### Setting the minimum direct gap of ZrGePb2O6 (Amm2) by varying the biaxial strain in the (100) plane

Using PBEsol in VASP, we search for the biaxial strain in the (100) plane at which the minimum direct gap of ZrGePb2O6 (Amm2) equals 1.9 eV, give or take 0.1 eV. Calculations are available only at -3.6, -2.4, -1.2 and 0 %, so the answer has to be one of these settings.

We begin at 0 % and obtain 2.4 eV. The first run used a setting at the end of the available range, and its result was too high. Only settings on one side therefore remain, and the next to try is -1.2 %, which gives 2.2 eV.

The last step went the right way but not far enough, so we move on to -2.4 %. It gives 2.1 eV. We are closer but not there yet. Going further, to -3.6 %, yields 1.9 eV. The result is therefore acceptable and no further runs are needed.